I want to know at what biaxial strain in the (001) plane the density of Ga2In2GeO8 (C2/m) comes to 6.00 g/cm³, within 0.02 g/cm³, and I determine this from r2SCAN calculations run in VASP. I can run the calculation at -3, -2, -1 and 0 % and at no other setting.

The first run, at −2 %, gives 5.95 g/cm³.

The value so far is too low. Since stretching a crystal usually lowers its density, I moved to −3 %, which gave 6.03 g/cm³. Conclusion: no available setting gives 6.00 g/cm³ within tolerance. The results for −3 % and −2 %, which sit next to each other, fall on either side of it. −3 % comes closest with 6.03 g/cm³. Interpolating linearly between the two, I expect the target at about −2.6 %.